We seek the biaxial strain in the (0001) plane at which Al4Se3S (P3m1) attains an effective electron mass of 0.873 mₑ, within 0.009 mₑ, using revPBE+D3(BJ) calculations in GPAW 26.7.0. Calculations are, however, available only at -1.5, 0, +1.5 and +3 %, so the answer must be drawn from these settings alone.

The calculation at 0 % returns 0.785 mₑ. The result lies below the target, but one run cannot indicate the direction to move. A second run at +3 % gives 0.680 mₑ. Drawing a straight line through the two most recent results, one expects the target at roughly −2.5 %. At −1.5 %, the nearest available setting, the value is 0.870 mₑ. With the target met to within the tolerance, nothing further is required.